Using EAM as run in LAMMPS 22 Jul 2025, calculations are performed for Co2Ni2Pd (R-3m) at several values of the pressure until its volume per atom lies within 0.05 Å³ of 11.63 Å³. For this question, the available settings are 0, 5, 10 and 20 GPa. Runs at any setting in between cannot be made.

The initial run is made at 10 GPa and gives 11.37 Å³. Pressure lowers the volume per atom, as is known from physics. With the current value too low, this fixes the side on which the next setting lies, and 0 GPa was therefore run. Its result was 11.96 Å³. Drawing a straight line through the last two runs places the target near 5.6 GPa. The closest setting that can be used is 5 GPa, and there the result is 11.64 Å³. The value now agrees with the target of 11.63 Å³ within the tolerance, and the search is complete after three runs.